Looking for the pressure that gives H3C4S2NO (P-1) the wanted lattice parameter c

We want the lattice parameter c of H3C4S2NO (P-1) at 10.2226 Å, within 0.0600 Å, and need the pressure that gets us there. Method: rVV10, program: the unnamed code. The available settings are limited to 0, 1.5, 3 and 6 GPa, and the answer must be sought among these.

Run 1 at 0 GPa gives 10.6091 Å.

The value so far is too high. Since pressure usually shortens the lattice parameters, the next run uses 1.5 GPa, which gives 10.2548 Å.

This falls within the tolerance of the target, and the search ends after two runs.